Finding a crystal with a wanted volume per atom among crystals that contain lanthanum

In this example, the question is which of 12 crystals that contain lanthanum has a volume per atom of 27.27 Å³, within 0.60 Å³. We calculate the volume per atom for one candidate at a time, using PBEsol in VASP 6.6.1. The mean atomic mass of each candidate is already known, as listed in the table below.

```
candidate     structure  mean atomic mass (u)
La2TeSO           I-4m2                    91
NaLaZnCd3P4          Pm                    69
LaSc3B4O12          R32                    25
Ba2LaNbCu2O8     P4/mmm                    54
Li2La2Ge3          Cmcm                    73
LaAlInN3           P3m1                    54
La2As            I4/mmm                   118
LaNbS4             C2/c                    60
La2InRu6Si3        Pmm2                    90
La2NbCrGe6        P-3m1                    86
La2TiMnO6        P4/mmm                    48
La2Ti2TeO5       P4/mmm                    58
```

Earlier results for crystals that contain lanthanum show that those with a higher mean atomic mass mostly have a larger volume per atom. We can use this to guide the choice.

1. We begin with NaLaZnCd3P4. Its calculated volume per atom is 21.59 Å³.
2. Because the result is too low, we choose La2InRu6Si3, whose mean atomic mass of 90 u is higher. Its result is 17.33 Å³.
3. The result for La2InRu6Si3 moved away from the target, against the rule of thumb. So mean atomic mass is not all that counts, and the search continues. Because the result is too low, we choose La2As, whose mean atomic mass of 118 u is higher. Its result is 27.57 Å³.

Here we have found the crystal we wanted, after three runs.